Using PBE in GPAW 26.7.0, calculate the effective hole mass of 10 crystals that contain lithium one by one until one comes to 1.3 mₑ within 0.1 mₑ. Minimum direct gap for each candidate, from earlier calculations:

```
candidate   structure  minimum direct gap (eV)
SrLi3AlTe4      P-43m                      1.4
Li2HCl         P4/mbm                      3.1
Li4CdP2          R-3m                      1.4
Li3As          P6/mmm                      1.2
BaLi2S2         P-3m1                      3.1
Cs2LiSbBr6       Amm2                      0.6
LiPSe2             Cc                      0.9
NaLiS2       P6_3/mmc                      0.9
LiMn2InTe4      I-42m                      1.5
Li2GeTeO6          R3                      1.7
```

Past results for crystals that contain lithium: where the minimum direct gap is larger, the effective hole mass is mostly larger too. Choosing candidates on that basis. The first crystal calculated is Li3As, giving 0.6 mₑ. Going to a larger minimum direct gap because the value is too low: Li2GeTeO6, minimum direct gap 1.7 eV, result 2.1 mₑ. Result above target. Next candidate SrLi3AlTe4, whose minimum direct gap of 1.4 eV is smaller. It gives 0.8 mₑ. The last two results, joined by a straight line, meet the target at a minimum direct gap of about 1.5 eV. Of the remaining crystals, LiMn2InTe4 (1.5 eV) is closest. It gives 1.3 mₑ. This crystal meets the target of 1.3 mₑ. Search ended after four runs.